Calculations with PBEsol in GPAW 26.7.0 are used, one candidate at a time, to find which of 14 films that contain titanium has a density of states near the Fermi level of 1.315 states/eV per atom to within 0.030 states/eV per atom. From earlier calculations, the mean nearest-neighbour distance is available for every candidate. These values appear in the table that follows.

```
candidate         crystal structure                     film  mean nearest-neighbour distance (Å)
Ti2NbAl3(10-10)               P-3m1                   11.7 Å                                 2.65
TiZn3(111)               Cu3Au type                   13.4 Å                                 2.66
Ti2AlMo(110)                Heusler                    4.4 Å                                 2.58
TiC(001)                  rock salt                    8.6 Å                                 2.11
TiNb(100)                      Cmmm                    8.1 Å                                 2.71
TiIrSi2(010)                 Pmc2_1                    9.3 Å                                 2.39
TiAl6Ni(010)                   C2/m                    5.9 Å                                 2.57
TiRuO4(110)                  I4_1md                    9.3 Å                                 1.86
TiTaSi4(110)                   F222                    6.2 Å                                 2.45
ZrTiCu(001)                       –  11 Å, Ti at the surface                                 2.69
TiCoSiGe(100)                Pmn2_1                    5.7 Å                                 2.38
Ti2CO(11-20)                   R-3m                    7.5 Å                                 2.04
TiNb4AlC2(11-20)              P-6m2                    7.7 Å                                 2.28
TiSi(100)                         –   7 Å, Ti at the surface                                 2.62
```

As earlier results for films that contain titanium show, those with a larger mean nearest-neighbour distance tend to have a higher density of states near the Fermi level, which serves as a guide in choosing candidates.

A first calculation for TiZn3(111) yields 0.772 states/eV per atom.

To bring the value up, the next candidate is TiNb(100), whose mean nearest-neighbour distance is larger at 2.71 Å. The result is 1.313 states/eV per atom.

The tolerance is satisfied, which identifies this crystal as the one the search was looking for.